Screening crystals of space group Pmc2_1 by volume per atom

Which of 9 crystals of space group Pmc2_1 has a volume per atom of 15.13 Å³, within 0.20 Å³? I calculate the volume per atom with PBEsol in VASP, one candidate at a time.

I already have the mean atomic mass for every candidate, as listed here.

```
candidate  mean atomic mass (u)
Hg2SeS                    128.1
ZnGaNO                     41.3
Ni4Si3Ge                   49.0
GaCoCuSb                   78.5
Zn2AgBiO4                  64.0
CoCuSi2                    44.7
Fe2SiP                     42.7
HfWSi2                    104.6
ZrPdGe2                    85.7
```

I chose candidates with this in mind: among crystals of space group Pmc2_1, earlier results show that the volume per atom is mostly larger where the mean atomic mass is higher.

Starting with Fe2SiP, I obtain a volume per atom of 11.00 Å³.

That is too low, so I take a crystal with a higher mean atomic mass next: Zn2AgBiO4, with 64.0 u. It gives 13.49 Å³.

A straight line through the last two results puts the target at a mean atomic mass of about 78.0 u. Of the remaining candidates, GaCoCuSb comes nearest (78.5 u), and it gives 15.14 Å³.

This is the crystal I was looking for.